## Finding a crystal of the desired formation energy among crystals of three elements

Among 9 crystals of three elements, one was sought whose formation energy came to -0.9812 eV/atom, to within 0.0500 eV/atom. The candidates were calculated one by one with PBE, using VASP.

Before the search, the mean atomic mass of every candidate was available. These values are listed in the table that follows.

| candidate | mean atomic mass (u) |
|---|---|
| AlIn3N4 (Pm) | 53.4 |
| CoCuGe2 (Pmn2_1) | 66.9 |
| InFeO3 (R-3) | 43.7 |
| FeNiHg4 (P6_222) | 152.8 |
| KNbS3 (R3m) | 45.6 |
| Zn5HgO6 (P3m1) | 52.0 |
| NiAg2Sn (Heusler) | 98.3 |
| ZnGeO2 (P-4m2) | 42.5 |
| PrMn4In8 (I4/mmm) | 98.4 |

Among crystals of three elements, a higher mean atomic mass had mostly gone with a higher formation energy in earlier results. The choice of candidates followed this trend.

The first candidate was NiAg2Sn, whose formation energy came out at 0.1656 eV/atom. Since the result was too high, the search moved to ZnGeO2, a crystal with a lower mean atomic mass of 42.5 u. Its value was -0.9983 eV/atom. This crystal was therefore the one sought, and the search ended after two runs.